The pressure required for NbC (rock salt) to have a maximum zone-centre phonon frequency without LO shift of 429.4 cm⁻¹, within a tolerance of 1.0 cm⁻¹, is found through a series of PET-MAD-S 1.6 calculations in UPET. Calculations are available only at the settings 0, 1.5, 3 and 4.5 GPa.

Starting at 0 GPa, the calculation returns 408.8 cm⁻¹. The value from the first run, made at the end of the available range, is too low. The search accordingly moves to the settings that remain on one side, beginning with 1.5 GPa, which gives 414.4 cm⁻¹. A straight line through the last two runs reaches the target at about 5.5 GPa. The nearest available setting is 4.5 GPa, which gives 429.3 cm⁻¹. This satisfies the tolerance, which concludes the search.